**Crystals of space group Pm-3m screened for a target linear thermal expansion coefficient at 300 K**

One candidate at a time, PET-OMAD-S calculations in UPET 0.3.1 are used to find which of 11 crystals of space group Pm-3m reaches a linear thermal expansion coefficient at 300 K of 17 ×10⁻⁶/K, to within 1 ×10⁻⁶/K. From earlier calculations, the shear modulus is available for every candidate. These values are tabulated below.

| candidate | shear modulus (GPa) |
|---|---|
| BaB6 | 147.7 |
| Sc3GaO | 63.6 |
| Y4Bi3As | 36.2 |
| Mg8SiGe3 | 37.2 |
| Ca3TlN | 30.0 |
| CsK3Cl4 | 8.7 |
| La4As3P | 17.2 |
| Ti3NbC4 | 163.7 |
| Na4IBr3 | 11.2 |
| Rb4BrCl3 | 8.0 |
| La4PSe3 | 21.5 |

The selection was guided by earlier results for crystals of space group Pm-3m, according to which those with a higher shear modulus mostly have a smaller linear thermal expansion coefficient at 300 K.

The search begins with Rb4BrCl3, which gives 41 ×10⁻⁶/K. This is too high, so a crystal with a higher shear modulus is taken next: Sc3GaO, with 63.6 GPa. It gives 13 ×10⁻⁶/K. A straight line through the last two results puts the target at a shear modulus of about 55.7 GPa. Of those left, Mg8SiGe3 comes nearest (37.2 GPa) and gives 18 ×10⁻⁶/K. This result meets the target of 17 ×10⁻⁶/K, so the crystal sought has been found, after three runs.